For ZrSnSe4 (P2/m), we search for the biaxial strain in the (100) plane that brings the density to 5.90 g/cm³, within 0.02 g/cm³. Each run uses PBE+D3(BJ) in GPAW. Only the settings -3, -1.5, 0, +1.5 and +3 % are available for a run, and the search stays within them.

We start at 0 % and obtain 5.81 g/cm³. The current result is too low. Since stretching a crystal usually lowers its density, the next run moves to -3 %, which gives 5.98 g/cm³. A straight line through the last two runs reaches the target at about -1.6 %. The nearest available setting is -1.5 %, and it gives 5.90 g/cm³. The search ends here, since the result matches 5.90 g/cm³ within the tolerance.